We seek the share of Te replaced by S at which In2TeC (R3m) has a lattice parameter c of 7.574 Å, to within 0.030 Å. The answer comes from revPBE+D3(BJ) calculations run in CP2K. Runs can be carried out at 0, 33.3, 66.7 and 100 %, and at no other setting.

Starting at 100 %, the calculation returns 6.976 Å. The opening run, at an outermost setting, returned a value below the target. All remaining candidates lie on one side of it. The search continues with 66.7 %, which gives 7.202 Å. Fitting a straight line through the last two runs suggests about 12 %. At 0 %, the nearest available setting, the value is 7.571 Å. With this value the target is reached within the tolerance. The search is complete.